Point defects in crystals that contain tin screened for a target maximum gap near the Fermi level

Which of the 9 point defects in crystals that contain tin reaches a maximum gap near the Fermi level of 0.28 eV, within 0.05 eV? The candidates are calculated in turn with LAK, using VASP 6.6.1. Values of the distance to the site's neighbours from earlier calculations are available for all candidates and are listed below.

| candidate | crystal structure | defect | mean distance to neighbours (Å) |
|---|---|---|---|
| SiSn3O8 | R-3 | Bi-doped, cell of 24 atoms | 2.256 |
| SiSn6O8 | F-43m | 16.7% Ge | 1.893 |
| GeSn3O8 | P2 | Sb-doped, cell of 24 atoms | 2.027 |
| Si6Ge5Sn | P3m1 | 5.56% Ga | 2.482 |
| Si2GeSn | R3m | As-doped, cell of 28 atoms | 2.468 |
| SiGeSnN4 | Pm | Ga-doped, cell of 28 atoms | 1.911 |
| SnO2 | P4_2/mnm | Ge-doped, cell of 24 atoms | 2.326 |
| Si3Ge4Sn3 | Cm | P-doped, cell of 30 atoms | 2.598 |
| SnS2 | Fd-3m | 25% Mg | 2.605 |

In earlier results for point defects in crystals that contain tin, the distance to the site's neighbours and the maximum gap near the Fermi level mostly move in opposite directions: a larger distance to the site's neighbours goes with a smaller maximum gap near the Fermi level. This is used to select the next candidate.

We begin with Ga-doped SiGeSnN4, which gives 1.77 eV. Since the value lies above the target, P-doped Si3Ge4Sn3 follows, with its larger distance to the site's neighbours of 2.598 Å. It yields 0.26 eV. The result for P-doped Si3Ge4Sn3, 0.26 eV, is close enough to the target, and the search is complete.